**Finding the strain along [001] under uniaxial stress at which Ga4SbAs3 (Cm) attains a chosen density**

This section concerns the strain along [001] under uniaxial stress needed for the density of Ga4SbAs3 (Cm) to reach 5.07 g/cm³, within a tolerance of 0.01 g/cm³. I ran MACE-MPA-0 calculations in MACE at successive settings. Calculations can be carried out only at the following settings: -1.5, 0, +1.5 and +3 %.

I began at 0 % and obtained 5.14 g/cm³. Given that stretching a crystal usually lowers its density, and that the value so far was too high, the appropriate next setting was +1.5 %. At this setting I found 5.10 g/cm³. The last two runs, joined by a straight line, point to about +2.6 %. At +3 %, the closest available setting, I obtained 5.07 g/cm³. The result agrees with the target within the tolerance, and the search was complete after three runs.